# Which of the crystals of two elements has the volume per atom we want

The question is which of 13 crystals of two elements has a volume per atom of 18.4 Å³, within 0.8 Å³. I calculated the volume per atom for one candidate at a time, with PBE in the unnamed code.

This table lists the known mean atomic mass of every candidate.

| candidate | mean atomic mass (u) |
|---|---|
| BaBr3 (P6_3/mmc) | 94.26 |
| GaS3 (P6_3/mmc) | 41.48 |
| Al2H (P4/mmm) | 18.32 |
| W3Ge2 (Pm-3m) | 139.36 |
| Al2Au (Fm-3m) | 83.64 |
| Mg2O (R-3m) | 21.54 |
| HfO2 (P4_2/mnm) | 70.16 |
| SiO2 (Pn-3m) | 20.03 |
| SrO (Cmcm) | 51.81 |
| GaO3 (P-3m1) | 29.43 |
| Cs4Sn (Pm-3m) | 130.07 |
| Hg2Se3 (Pm-3m) | 127.62 |
| Si2B3 (Cm) | 17.72 |

Earlier results for crystals of two elements show that those with a higher mean atomic mass mostly have a larger volume per atom. I used that to choose among the candidates.

I started with W3Ge2, which gives 19.6 Å³. The value is too high. Next came Cs4Sn, with a lower mean atomic mass of 130.07 u. That gives 83.3 Å³. With Cs4Sn, the rule of thumb failed. Other factors besides mean atomic mass matter here. Since the result is above the target, the next candidate was Si2B3, with a lower mean atomic mass of 17.72 u. This gave 10.6 Å³. A straight line through the last two results puts the target at a mean atomic mass of about 29.77 u. GaO3 comes nearest among those left, at 29.43 u. It gives 11.0 Å³. The result is below the target. I moved to a crystal with a higher mean atomic mass, SrO with 51.81 u. It comes out at 19.6 Å³. The last two results, on a straight line, reach the target at a mean atomic mass near 48.69 u. Among the candidates left, GaS3 is nearest with 41.48 u. It comes out at 18.7 Å³. So GaS3 fits, with a result of 18.7 Å³. I needed six runs to get there.